This entry searches 9 films with (110) faces for an ionisation energy of 5.142 eV, within 0.200 eV. Each candidate is calculated in turn with TASK in VASP 6.6.1. Before these calculations, each structure had been relaxed with HSE06. Earlier calculations provide these values of the band gap:

```json
[
  {"candidate": "Ba3ZnN2O(110)", "crystal structure": "P4/mmm", "film": "14.4 Å", "band gap (eV)": 1.278},
  {"candidate": "CuBSe2(110)", "crystal structure": "I-42d", "film": "7.4 Å", "band gap (eV)": 1.671},
  {"candidate": "Sr2SnO4(110)", "crystal structure": "Cmce", "film": "13.0 Å", "band gap (eV)": 4.062},
  {"candidate": "ZnMoO4(110)", "crystal structure": "P2/c", "film": "10.8 Å", "band gap (eV)": 3.172},
  {"candidate": "MoO2(110)", "crystal structure": "fluorite", "film": "8.7 Å", "band gap (eV)": 0.731},
  {"candidate": "ScTaO4(110)", "crystal structure": "P2/c", "film": "3.7 Å", "band gap (eV)": 4.930},
  {"candidate": "Sr2MgSb2(110)", "crystal structure": "Cmc2_1", "film": "9.2 Å", "band gap (eV)": 1.842},
  {"candidate": "HC2N3(110)", "crystal structure": "Cmc2_1", "film": "11.6 Å", "band gap (eV)": 3.752},
  {"candidate": "MgSiO3(110)", "crystal structure": "Cmcm", "film": "10.3 Å", "band gap (eV)": 5.585}
]
```

Earlier results for films with (110) faces show that a larger band gap mostly goes with a higher ionisation energy. This guides the choice of candidates.

ScTaO4(110) is calculated first. It gives 7.113 eV.

Above the target. The search turns to ZnMoO4(110), whose band gap is 3.172 eV, a smaller value. Its result is 8.385 eV.

The run for ZnMoO4(110) went the wrong way. The band gap evidently does not settle the outcome by itself. A smaller band gap is called for, as the last value was too high. For MoO2(110), with a band gap of 0.731 eV, the calculation gives 3.698 eV.

Linear estimate from the last two results: band gap of about 1.483 eV. Nearest remaining candidate: CuBSe2(110), at 1.671 eV. Result: 5.064 eV.

The search ends with this crystal, after four runs. Its result is within the tolerance.